## Search among crystals of four elements for a wanted formation energy

Calculations with HSE06 in the unnamed code were run one candidate at a time to find which of 13 crystals of four elements had a formation energy of -1.2717 eV/atom, within 0.1000 eV/atom.

The table below gives the volume per atom for each candidate, taken from calculations made earlier.

| candidate | structure | volume per atom (Å³) |
|---|---|---|
| Zn2Cd2SeS3 | R3m | 23.487 |
| ZnGa2SiAs4 | I-42m | 22.302 |
| InP2BrO4 | P4/mmm | 12.818 |
| YScAg2S4 | Cmm2 | 20.573 |
| AlGa2Ag3O6 | C2/m | 11.695 |
| Zn2AlAuTe4 | I-42m | 29.499 |
| Sr2ScBiO6 | R-3 | 13.722 |
| TaNb5Co4Cu2 | I4/mmm | 14.109 |
| ZrNb2VN4 | P3m1 | 10.248 |
| Ta2NbSiC4 | P3m1 | 13.027 |
| Mg2HfTiO6 | R3 | 10.814 |
| Y2CdSiO6 | R-3 | 11.621 |
| Al2W2S5O3 | Imm2 | 15.511 |

Earlier results for crystals of four elements showed that those with a larger volume per atom mostly had a higher formation energy, and this guided the choice of candidates.

Zn2AlAuTe4 was taken first, and its formation energy came out at -0.5133 eV/atom.

Because the last result was too high, ZnGa2SiAs4, with a smaller volume per atom of 22.302 Å³, was calculated next and gave -0.3745 eV/atom.

ZnGa2SiAs4 did not follow the rule of thumb, and its result ended further from the target. The volume per atom therefore did not fully decide the outcome, and we carried on. Because the last result was too high, Al2W2S5O3, with a smaller volume per atom of 15.511 Å³, was calculated next and gave -1.2118 eV/atom.

With -1.2118 eV/atom, Al2W2S5O3 met the target, and the search ended after three runs.